# Determination of the share of P replaced by As at which GaInP2 (Pmc2_1) attains a prescribed lattice parameter b

The question addressed here is which share of P replaced by As yields a lattice parameter b of 7.20 Å for GaInP2 (Pmc2_1), within 0.01 Å. It is answered by PBE+D3 calculations in CP2K. Runs can be carried out at 0, 25, 50, 75 and 100 % and at no other settings.

The first calculation, at 100 %, gives 7.28 Å. A value that was too high was obtained at the extreme setting used first, so that only one side of the range was left to be searched. The calculation with 75 % gave 7.20 Å. This result meets the target within the tolerance. The search was accordingly concluded, two runs having been made in all.